# Adjustment of share of Se replaced by S to reach the required mean nearest-neighbour distance of ZrHfTe2Se2 (single layer)

This memo records a search for the share of Se replaced by S at which ZrHfTe2Se2 (single layer) has a mean nearest-neighbour distance of 2.6411 Å, within 0.0030 Å, using PBEsol in the unnamed code. The accessible settings are limited to 0, 25, 50, 75 and 100 %.

The first run, at 50 %, gives 2.6721 Å. Since the result exceeds the target and a single point gives no direction, a probe at 25 % follows. It returns 2.6792 Å. Wrong direction. Next: 100 %, on the opposite side. Result: 2.6392 Å. The result meets the target of 2.6411 Å within tolerance. The search ends after three runs. Interpolated between runs, the value would be exactly 2.6411 Å at roughly 97.1 %.